At what strain along [0001] under uniaxial stress does the volume per atom of Ga3Cu2 (P-3m1) reach 14.97 Å³, within 0.01 Å³? Calculations with AM05 in VASP 6.6.1 were used to find out. Calculations are available only at the following settings: 0, +0.75, +1.5 and +2.25 %.

A first calculation at 0 % yields 14.84 Å³. The value so far is too low. Since stretching a crystal usually gives it more volume, the next setting to try is +0.75 %, which gives 14.89 Å³. A straight line through the last two runs reaches the target at about +1.95 %. The nearest available setting is +2.25 %, which gives 14.97 Å³. That meets the target within the tolerance, which ends the search after three runs.